The target is a density of 4.333 g/cm³ for Mg2SiSnN4 (I-4), with a tolerance of 0.005 g/cm³. We vary the biaxial strain in the (001) plane and compute each setting with PBEsol in VASP. We restrict the calculations to the settings -3, -2, -1 and 0 %, since the setup admits no others.

We begin with a run at 0 %. It gives 4.277 g/cm³. The current value is too low. Since stretching a crystal usually lowers its density, the search moves to -2 %, which gives 4.336 g/cm³. The result meets the target of 4.333 g/cm³ within the tolerance, so the search stops here. Between the runs, linear interpolation puts the exact value of 4.333 g/cm³ near -1.90 %.